For ZrHf2S6 (R-3), we seek the biaxial strain in the (0001) plane at which the density equals 5.400 g/cm³ within 0.009 g/cm³, using PBE+D3(BJ) calculations in VASP 6.6.1. For reference, the available settings are 0, +0.75, +1.5 and +2.25 %, and no others.

Starting at 0 %, the calculation gives 5.471 g/cm³.

The current value is too high. From physics, stretching a crystal usually lowers its density, so the search steps to +0.75 %. This gives 5.406 g/cm³.

With this, the target of 5.400 g/cm³ is reached within the tolerance, and no further runs are needed.